Which of 10 crystals of space group I2_12_12_1 has a mean nearest-neighbour distance of 1.74 Å, within 0.03 Å? The mean nearest-neighbour distance is calculated for one candidate at a time with LDA in CP2K. Each candidate's mean atomic mass is available in advance, as listed here.

| candidate | mean atomic mass (u) |
|---|---|
| SiGeSnN4 | 39.4 |
| MgSnAsP | 62.2 |
| InAgTeS | 95.6 |
| AlGaSbAs | 73.3 |
| AlGaAsP | 50.7 |
| AlAgSeS | 61.5 |
| AlBPN | 20.7 |
| GaAgTeS | 84.3 |
| CdAsP | 72.8 |
| AsNO | 35.0 |

Trend from earlier results, limited to crystals of space group I2_12_12_1: higher mean atomic mass, mostly larger mean nearest-neighbour distance. Candidates are picked accordingly. Starting with GaAgTeS gives a mean nearest-neighbour distance of 2.43 Å. The result exceeds the target. Next is a crystal with a lower mean atomic mass, AsNO (35.0 u), which gives 1.74 Å. The target value 1.74 Å is met by this crystal, and the search stops.